The task is to find the biaxial strain in the (001) plane at which Ni2CuSn (Ama2) has a volume per atom of 12.69 Å³, within 0.03 Å³. For this, calculations are made with PET-MAD-S 1.6 in UPET. Calculations can be run only at the following settings: -2.4, -1.2, 0, +1.2 and +2.4 %.

First, the calculation is run at 0 %, giving 12.94 Å³. A value that is too high has been obtained. As stretching a crystal usually gives it more volume, the next run is made at -1.2 %. This run yields 12.78 Å³.

The next setting is found with a straight line through the last two runs, which meets the target at about -1.9 %. At -2.4 %, the nearest setting available, a value of 12.67 Å³ is obtained. This is within the tolerance, so the search is complete.

All runs described above are listed in the table below, in the order in which they were made.

```
strain (%)  volume per atom (Å³)
0                          12.94
-1.2                       12.78
-2.4                       12.67
```